Calculations with MACE-MPA-0 in MACE serve to establish the biaxial strain in the (001) plane at which TiNbMoSi6 (P2) attains a volume per atom of 14.48 Å³, within 0.03 Å³. The available runs are restricted to the settings 0, +0.75, +1.5 and +2.25 %.

The first run, at +2.25 %, gives 14.54 Å³. The last value was too high. Because stretching a crystal usually gives it more volume, the search continued at +0.75 %, where the value is 14.23 Å³. The target is bracketed by the runs at +0.75 % and +2.25 %. The next run, at +1.5 %, gives 14.38 Å³. The results for +1.5 % and +2.25 % enclose the target of 14.48 Å³, but both miss it by more than the tolerance, and no other setting lies between them. The best available result is 14.54 Å³, for +2.25 %. A linear estimate puts the target at about +1.97 %.